# Share of Ge replaced by Sn as a route to a target band gap in Ge3N4 (P6_3/m)

The question here is the share of Ge replaced by Sn at which Ge3N4 (P6_3/m) attains a band gap of 0.15 eV, within 0.07 eV, and it is answered by calculations with PBE in VASP. The structures used here had been relaxed beforehand with r2SCAN. Runs could be performed at 0, 33.3, 66.7, 83.3 and 100 % and at no other settings.

At 0 %, the first run yields 2.20 eV. With the first run placed at the extreme end of the range and its result too high, the search could only move in one direction. 66.7 % was therefore tried next, giving 0.60 eV. The last two runs, joined by a straight line, point to about 85 %. The closest available setting, 83.3 %, gives 0.33 eV. By a linear estimate from the last two runs, the target lies at about 94 %. At 100 %, the nearest setting available, the value is 0.16 eV. That result is within the tolerance, and no further runs were needed.

For reference, the following table gathers every run described above in the sequence in which it was made.

| share replaced (%) | band gap (eV) |
|---|---|
| 0 | 2.20 |
| 66.7 | 0.60 |
| 83.3 | 0.33 |
| 100 | 0.16 |